The goal is the pressure that brings the Fermi velocity of Ni3Sn (Fm-3m) to 5.120 ×10⁵ m/s, within 0.020 ×10⁵ m/s. We calculate with PBEsol in GPAW. For this question, the data set offers runs at 0, 4, 8 and 16 GPa and nowhere else.

The first run, at 0 GPa, gives 4.708 ×10⁵ m/s. The search opens at the extreme setting, and the result falls short of the target. Settings on one side are all that is left, and the next run, at 8 GPa, yields 4.933 ×10⁵ m/s.

From a linear estimate through the last two points, the target lies near 14.6 GPa. We take 16 GPa, the nearest setting, and get 5.127 ×10⁵ m/s. With this result inside the tolerance, the search is complete.